Locating the pressure at which ZrNbPb2O6 (P4/mmm) attains a prescribed volume per atom

This section follows a search for the pressure that gives ZrNbPb2O6 (P4/mmm) a volume per atom of 12.858 Å³, within 0.040 Å³, the volume per atom being calculated with LDA in SIESTA 5.4.2. At our disposal are runs at the settings 0, 4, 8 and 12 GPa and at no others, and it is within this set that the answer has to be found.

At 8 GPa, the starting point, the result is 12.975 Å³. It is known that pressure lowers the volume per atom. With the current value too high, this fixes the side on which the search must continue, and the run with 12 GPa returned 12.756 Å³. No available setting gives a result within the tolerance. The target 12.858 Å³ falls between the results for the neighbouring settings 8 GPa and 12 GPa, yet both remain too far from it. Of these, 12 GPa comes closest, at 12.756 Å³. Interpolating linearly between them, the target would be reached near 10.1 GPa.